Going through crystals that contain calcium to hit a chosen density of states near the Fermi level

Out of 11 crystals that contain calcium, which one has a density of states near the Fermi level of 0.609 states/eV per atom, within 0.040 states/eV per atom? We calculate density of states near the Fermi level one candidate at a time with optB88-vdW in CP2K 2026.2.

Let's start from what we have: the mean nearest-neighbour distance of every candidate, known from earlier calculations.

| candidate | structure | mean nearest-neighbour distance (Å) |
|---|---|---|
| CaGe2 | I4/mmm | 2.572 |
| CaPd | CsCl type | 3.043 |
| CaLa2Hf | P-3m1 | 3.442 |
| CaAl2 | cubic Laves | 2.996 |
| CaPt2P2 | I4/mmm | 2.532 |
| CaHg | CsCl type | 3.268 |
| CaPd2P2 | I4/mmm | 2.499 |
| CaLa2Sc | P-3m1 | 3.500 |
| CaGa2 | P6_3/mmc | 2.793 |
| CaCd | CsCl type | 3.303 |
| CaTl | CsCl type | 3.345 |

For crystals that contain calcium, a larger mean nearest-neighbour distance has mostly gone with a higher density of states near the Fermi level in earlier results, so that's a useful guide here.

The first candidate is CaGa2, which gives 0.135 states/eV per atom. Too low. Next is CaCd, whose mean nearest-neighbour distance is larger at 3.303 Å, and it gives 0.677 states/eV per atom. The linear estimate from the last two results says mean nearest-neighbour distance should be about 3.239 Å. We take CaHg, with 3.268 Å, the closest left, and get 0.620 states/eV per atom. That matches the target of 0.609 states/eV per atom within the tolerance, so this crystal is the one we wanted.